# The strain along [010] under uniaxial stress at which Si2CN4 (P2_1/m) reaches a target minimum optical phonon frequency

The question here is which strain along [010] under uniaxial stress gives Si2CN4 (P2_1/m) a minimum optical phonon frequency of 154.1 cm⁻¹, to within 0.9 cm⁻¹. Calculations with GFN1-xTB, run in tblite, are used to answer it. We can perform runs at -1, 0, +1 and +2 %, but at no other settings.

The first run, at 0 %, gives 170.1 cm⁻¹. A second run at +1 % is needed, as the value is too high and one point alone cannot show which way to go. It yields 169.3 cm⁻¹. The value moved toward the target but did not reach it. Going further, to +2 %, gives 153.6 cm⁻¹. With this the target of 154.1 cm⁻¹ is met within the tolerance, and the search is complete.